The task: find the strain along [0001] under uniaxial stress at which Al2O3 (R-3c) has a minimum direct gap of 5.536 eV, within 0.010 eV. We calculate with PBE in GPAW. Here the calculation accepts only a few settings, namely 0, +0.8, +1.6 and +2.4 %.

Our first setting is 0 %. It gives 5.757 eV. Our first choice is the setting at one end of the range, and the result is too high. Only one side is left to search. We continue with +1.6 %, which gives 5.623 eV. The last two runs, joined by a straight line, put the target at about +2.64 %. We take +2.4 % as the nearest setting and find 5.531 eV. We are now within the tolerance, so no further run is needed. The search takes three runs in total.